Question: at which share of O replaced by N does the maximum gap near the Fermi level of Hf2TiVO8 (Cm) reach 1.911 eV, within 0.030 eV? Calculations with PBEsol in Quantum ESPRESSO 7.5 answer it. Runs are possible only at 0, 4.17, 6.25 and 12.5 %.

At 0 %, the first result is 2.246 eV.

The opening run takes an extreme setting. Its value comes out too high, so only the settings on one side stay in play. Next is 4.17 %, which gives 1.909 eV.

The result is close enough to the target of 1.911 eV. The search stops here.

To reach 1.911 eV exactly, interpolation suggests a setting of about 4.15 %.